Using VASP with TPSS, we search for the biaxial strain in the (111) plane that brings the strain normal to the plane of Mg3ZnTe4 (P-43m) to −1.0 % within 0.1 %. Only the settings -2, -1, +1 and +2 % are admissible for the calculations.

The first run, at +2 %, gives −1.5 %. The value obtained so far is too low. It is known that a crystal that is stretched in a plane usually gets thinner across it, so the search moves to −1 % and obtains 0.8 %. Drawing a straight line through the last two results points to about +1.3 %. The run at +1 %, closest to this, gives −0.8 %. The target of −1.0 % is bracketed by the neighbouring settings +1 % and +2 %, and no setting lies in between. Of the two, +1 % comes closer with −0.8 %, still outside the tolerance. Linear interpolation suggests about +1.3 %.